**The pressure needed for a target lattice parameter b in HfNb2N3 (P2/m)**

The question for this entry: at which pressure does the lattice parameter b of HfNb2N3 (P2/m) reach 3.103 Å, within 0.002 Å? We answer it with PBE calculations in VASP 6.6.1. Only 0, 5, 10 and 15 GPa are available as settings for a run.

A first calculation at 0 GPa yields 3.148 Å. Our last value was too high, and since pressure usually shortens the lattice parameters, we know where to look next. The run at 10 GPa gives 3.116 Å. The linear estimate from the two latest results is about 14.1 GPa. At 15 GPa, the nearest available setting, the result is 3.103 Å. This is close enough to the target of 3.103 Å, and the search stops after three runs.